### Crystals of space group P3m1: selection by effective hole mass

Target: effective hole mass of 0.123 mₑ, tolerance 0.020 mₑ, among 10 crystals of space group P3m1. Effective hole mass is computed per candidate, using r2SCAN in VASP. All structures were relaxed with PBE before these calculations. Earlier calculations supply band gap for all candidates, listed below.

| candidate | band gap (eV) |
|---|---|
| Mn3CdSe4 | 0.85 |
| Na3Li3Bi2 | 0.62 |
| Na3Li3Sb2 | 1.33 |
| MgCdSeS | 1.69 |
| Al2GaSb2As | 0.45 |
| Na3Li3As2 | 1.23 |
| CaTiSeO2 | 0.89 |
| La3FeO6 | 1.39 |
| Na3Li3P2 | 1.66 |
| AlInP2 | 1.45 |

The choice follows a trend seen before in crystals of space group P3m1. A larger band gap there mostly means a larger effective hole mass. Mn3CdSe4 is run first and gives 0.302 mₑ. Result too high. Next candidate Na3Li3Bi2, band gap 0.62 eV, smaller than before. Result 0.215 mₑ. This is too high, so a crystal with a smaller band gap comes next: Al2GaSb2As, whose band gap is 0.45 eV. It gives 0.134 mₑ. This crystal is the one the search was looking for.